Data on films with (11-20) faces that contain sulfur: selection by ionisation energy

Sought: a crystal among 13 films with (11-20) faces that contain sulfur whose ionisation energy is 5.210 eV, within 0.080 eV. The ionisation energy is obtained with r2SCAN in VASP, for one candidate at a time. The mean nearest-neighbour distance of each candidate, known from earlier calculations, is listed in the following table.

```
candidate          crystal structure   film  mean nearest-neighbour distance (Å)
KYS2(11-20)                     R-3m  8.1 Å                                2.762
HgPbS2(11-20)                    R3m  6.1 Å                                2.531
ZnHgTeS(11-20)                  P3m1  6.5 Å                                2.407
NaS(11-20)                  P6_3/mmc  6.7 Å                                2.437
Mg3Se2S(11-20)                  P3m1  4.1 Å                                2.418
MgBeHgS3(11-20)                 P3m1  5.8 Å                                2.235
Be4CdSe2S3(11-20)                R3m  3.6 Å                                2.077
Li2S(11-20)                 P6_3/mmc  5.8 Å                                2.297
KCrS2(11-20)                    R-3m  5.4 Å                                2.504
Zn2TeS(11-20)                    R3m  8.1 Å                                2.366
Pb2TeS(11-20)                   R-3m  6.7 Å                                2.930
ZnHgSeS(11-20)                   R3m  6.0 Å                                2.388
Cd4Te2SeS(11-20)                 R3m  6.6 Å                                2.639
```

The choice was guided by earlier results for films with (11-20) faces that contain sulfur, in which the ionisation energy is mostly lower where the mean nearest-neighbour distance is larger. KCrS2(11-20) is calculated first. An ionisation energy of 3.554 eV is obtained. The last value lies below the target. Moving to a smaller mean nearest-neighbour distance, Be4CdSe2S3(11-20) (2.077 Å) is calculated, and 6.703 eV is obtained. The straight line through the two latest results indicates a mean nearest-neighbour distance of about 2.279 Å. Among those left, Li2S(11-20), at 2.297 Å, is nearest. It yields 5.243 eV. The target of 5.210 eV is matched within the tolerance by this crystal, and the search was closed after three runs.